We want to find, among 12 crystals that contain arsenic, one with a volume per atom of 22.5 Å³, give or take 0.5 Å³. I calculate the volume per atom with CHGNet 0.3.0 in the chgnet package for one candidate after the other.

Below, each candidate is listed with its mean atomic mass, which was known beforehand.

\begin{tabular}{lrr}
\hline
candidate & structure & mean atomic mass (u) \\
\hline
NaAsF6 & R-3 & 26.49 \\
GaAl3As4 & R3m & 56.29 \\
GaIn4As5 & Imm2 & 90.36 \\
B2AsP & P-4m2 & 31.88 \\
GaAlAs2 & P-4m2 & 61.64 \\
Ta2AsP & Imm2 & 116.95 \\
Ga8As5P3 & P2 & 64.08 \\
Al5GaAs3P3 & P3m1 & 43.53 \\
Ga2BAs3 & P3m1 & 62.50 \\
InAs & Pa-3 & 94.87 \\
SrIn2As2 & P6\_3/mmc & 93.42 \\
AsTe & rock salt & 101.26 \\
\hline
\end{tabular}

What helps here is that, for crystals that contain arsenic, earlier results show a higher mean atomic mass mostly going with a larger volume per atom. I picked candidates on that basis. First came B2AsP. Its volume per atom came out at 12.7 Å³. That is too low, so the next candidate has a higher mean atomic mass: SrIn2As2, with 93.42 u. It gave 30.0 Å³. A straight line through the last two results puts the target at a mean atomic mass of about 66.74 u. Of the candidates left, Ga8As5P3 comes nearest, at 64.08 u, and it gave 22.5 Å³. That matches the target of 22.5 Å³ within the tolerance, so this is the crystal I was looking for. It took three runs to find it.